**Looking through crystals that contain germanium for a crystal of the right longitudinal speed of sound**

The question is which of 11 crystals that contain germanium has a longitudinal speed of sound of 6.4 km/s, within 0.1 km/s. The longitudinal speed of sound is calculated for one candidate at a time with PET-OMAD-S in UPET. Here is the volume per atom for each candidate, taken from earlier calculations:

```
candidate          volume per atom (Å³)
YRu2Ge2 (I4/mmm)                 17.282
GeSnSbCl (Amm2)                  24.145
Ge2Sn (I4_1/amd)                 26.630
TaSi2Ge2C (Cm)                   16.848
WMoSi2Ge2 (Amm2)                 14.088
Si7Ge (Amm2)                     20.317
HfSi3GeSnN8 (Pm)                 12.639
Si4Ge5Sn (I-4m2)                 22.521
ZrPtGe2 (Pmn2_1)                 17.337
HfGeS (P4/nmm)                   16.913
Ti2VPd3Ge3 (Amm2)                14.945
```

Among crystals that contain germanium, the earlier results show a trend: a larger volume per atom mostly comes with a lower longitudinal speed of sound. This tells us where to look. I started with TaSi2Ge2C, whose longitudinal speed of sound comes out as 4.9 km/s. That is too low, so the next candidate should have a smaller volume per atom: HfSi3GeSnN8, with 12.639 Å³. It gives 6.4 km/s. So HfSi3GeSnN8 is the answer, with 6.4 km/s. In total this needed two runs.